**Screening crystals that contain fluorine for a target volume per atom**

This section reports on a search among 9 crystals that contain fluorine for one with a volume per atom of 10.683 Å³, with a tolerance of 0.500 Å³. Each candidate is calculated in turn with PBE+D3(BJ) in GPAW. The table below gives the known mean atomic mass for every candidate.

```
candidate         mean atomic mass (u)
BaAgTeF (P4/nmm)                    98
BrF3 (Cmc2_1)                       34
SbI3Cl2F6 (P-1)                     57
InAgNF (P3m1)                       64
BaSnF4 (P4/nmm)                     55
MgF2 (rutile)                       21
Na2LiF3 (Immm)                      18
Ba2SnPbF8 (P4mm)                    63
BaCuTeF (P4/nmm)                    87
```

Earlier results for crystals that contain fluorine show that those with a higher mean atomic mass mostly have a larger volume per atom, and this guides the choice of candidates.

The first candidate is InAgNF, whose volume per atom comes out as 17.897 Å³. The last result is too high, so a crystal with a lower mean atomic mass was taken next: MgF2, with a mean atomic mass of 21 u. It gave 11.030 Å³. This crystal meets the requirement, and the search is accordingly closed.